We want to find the biaxial strain in the (001) plane at which Cu2S (Pn-3m) has a strain normal to the plane of 5.7 %, give or take 0.6 %. The runs use r2SCAN in VASP 6.6.1. Calculations are possible at -3, -1.5, +1.5 and +3 %, and at no other settings.

To begin, we calculate at +3 %. The result is -5.9 %. Running +1.5 % next gives -3.0 %. This setting was chosen because the value was too low and a crystal that is stretched in a plane usually gets thinner across it. Going by a straight line through the two latest results, the target should be at roughly -3.0 %. So we take -3 %, the nearest available, and obtain 5.6 %. This meets the target within the tolerance. The search took three runs in total.

All runs are summarised in the following table, kept in the order in which they ran.

```
strain (%)  normal strain (%)
3                        -5.9
1.5                      -3.0
-3                        5.6
```